Calculations with PET-OMAD-S in UPET determine the heat capacity at 300 K of 12 crystals of space group Pm-3n, one at a time, until one comes to 23.6 J/(K·mol of atoms), within 0.1 J/(K·mol of atoms). The table lists the known mean atomic mass of every candidate.

| candidate | mean atomic mass (u) |
|---|---|
| Nb3Os | 117.24 |
| Cr3Si | 46.02 |
| V3Si | 45.23 |
| Nb3Sb | 100.12 |
| Mo3Si | 78.98 |
| Zr3Sn | 98.10 |
| Hf3Ge | 152.03 |
| V3Ge | 56.36 |
| Ta3Sb | 166.15 |
| V3Au | 87.45 |
| Ti3Pt | 84.67 |
| Nb3Ir | 117.73 |

Among crystals of space group Pm-3n, a higher mean atomic mass has mostly gone with a higher heat capacity at 300 K in earlier results. The search uses this to pick the next candidate.

A first calculation for Nb3Sb yields 24.0 J/(K·mol of atoms). Too high, so the search moves to a lower mean atomic mass. Ti3Pt, with 84.67 u, gives 23.6 J/(K·mol of atoms). This is the crystal that was looked for, and the search ends.